### Finding the biaxial strain in the (001) plane that gives NaLi2CuO2 (I4mm) a chosen volume per atom

The task here is to find the biaxial strain in the (001) plane that brings the volume per atom of NaLi2CuO2 (I4mm) to 11.78 Å³, with a tolerance of 0.04 Å³. The answer comes from calculations with PBEsol using VASP 6.6.1. Calculations are available only at the following settings: -3, -1.5, 0, +1.5 and +3 %.

We start at 0 % and obtain 11.58 Å³.
The value so far is too low. Since stretching a crystal usually gives it more volume, the next setting should lie on the side this indicates, so we try +1.5 %. It gives 11.79 Å³.
So the answer is +1.5 %, where the value is 11.79 Å³. The search needed two runs.